## Search over strain along [0001] under uniaxial stress for a target minimum optical phonon frequency in Na4HgP2 (R-3m)

This search aimed to find the strain along [0001] under uniaxial stress that brings the minimum optical phonon frequency of Na4HgP2 (R-3m) to 51.17 cm⁻¹, within 0.70 cm⁻¹. All runs used PBEsol in VASP. Only the settings -1.5, -0.75, 0, +0.75 and +1.5 % were available for the runs.

A first run was made at 0 % and gave 43.76 cm⁻¹.

The value fell short of the target. To find the direction, we added a run at +1.5 % and obtained 51.05 cm⁻¹.

The value was within the tolerance, so we stopped after two runs.